The aim is to find which of 13 crystals of space group I4mm has an elastic constant C11 of 233.07 GPa, to within 10.00 GPa. The elastic constant C11 is calculated for one candidate at a time with PET-MAD-S 1.6 in UPET.

Earlier calculations give the following formation energy for the candidates:

```
candidate   formation energy (eV/atom)
AlGaInN3                       -0.4185
YScInN3                        -1.3520
VSiGe                          -0.1830
AlGaInAs3                      -0.1717
Cu2AgAuSn2                      0.0278
Ti3W2MoSi3                     -0.2304
ZrHf2C2N                       -1.4303
LaScInN3                       -1.1340
AlGaInSb3                      -0.0072
Zr3Hf3TiN7                     -1.9274
ScInBiN3                       -0.3299
AlGaInP3                       -0.1970
HfTaNbN3                       -1.4075
```

The choice is guided by earlier results for crystals of space group I4mm: in these, the elastic constant C11 is mostly lower where the formation energy is higher. The first calculation, for AlGaInSb3, gives an elastic constant C11 of 96.07 GPa. Too low, so AlGaInN3 is chosen next for its lower formation energy of -0.4185 eV/atom. Its result is 522.96 GPa. A straight line through the last two results puts the target at a formation energy of about -0.1392 eV/atom. Of the candidates left, AlGaInAs3 comes nearest (-0.1717 eV/atom), and it gives 138.37 GPa. On a linear estimate, the target corresponds to a formation energy near -0.2325 eV/atom. Among the remaining crystals Ti3W2MoSi3 is closest, at -0.2304 eV/atom, and its result is 257.97 GPa. The result exceeds the target, so a crystal with a higher formation energy is needed. VSiGe, with -0.1830 eV/atom, gives 236.77 GPa. This is the crystal being sought, so the search ends here.